## Searching over share of Se replaced by S for a target mean nearest-neighbour distance in GeSe (R3m)

Using rev-vdW-DF2 in VASP, I searched for the share of Se replaced by S that brings the mean nearest-neighbour distance of GeSe (R3m) to 2.591 Å, within 0.006 Å. The settings are limited to 0, 25, 50, 75 and 100 %, so any run has to use one of them.

The search began at 75 %, with a result of 2.557 Å.

The result lies below the target, but one run says nothing about the direction, so I added a run at 25 %. That gave 2.588 Å.

Since this lies within the tolerance, no further runs were needed. The search took two runs in total.